The aim here is to find the shear strain between [0001] and [11-20] for which GaN (wurtzite) has a mean nearest-neighbour distance of 1.981 Å, within 0.001 Å, using RPBE calculations in SIESTA. Runs are limited to 0, +1.8, +3.6 and +5.4 %, and no intermediate settings are available.

A first calculation is made at 0 % and gives 1.990 Å. At the extreme setting used first, the value was too high. Settings on one side are therefore the only ones left, and +3.6 % was tried next. It gave 1.984 Å.

From the last two runs, a linear estimate puts the target at roughly +5.4 %. The run at +5.4 %, the nearest available setting, gives 1.981 Å. This agrees with the target of 1.981 Å within the tolerance, and the search ends after three runs.